Which of the crystals that contain magnesium has the band gap I want?

The task: find among 10 crystals that contain magnesium one whose band gap is 2.6 eV, within 0.1 eV. I worked through the candidates one at a time with PBE in SIESTA. I started from earlier calculations, which provide the mean nearest-neighbour distance of every candidate, as listed below.

```
candidate,mean nearest-neighbour distance (Å)
La2MgO4 (I4/mmm),2.15
Ba3MgP2O (P4/mmm),2.59
Y2MgTe4 (P-6m2),2.89
MgZn3S4 (P-43m),2.38
MgSiAs2 (Pna2_1),2.44
Mg2AsH (P4/mmm),2.31
Mg3CdSe2S2 (Cmm2),2.53
Li2MgSb (P4/mmm),3.03
SrMgO2 (P4/mmm),2.43
MgCd2Se3 (P3m1),2.63
```

Earlier results for crystals that contain magnesium show that those with a larger mean nearest-neighbour distance mostly have a smaller band gap, and I used this to guide my choice.

First up is Mg2AsH, with a band gap of 0.0 eV. Falling short of the target, I turned to a crystal with a smaller mean nearest-neighbour distance, La2MgO4 at 2.15 Å. It gives 2.5 eV. This crystal fits the target of 2.6 eV, and I stopped there after two runs.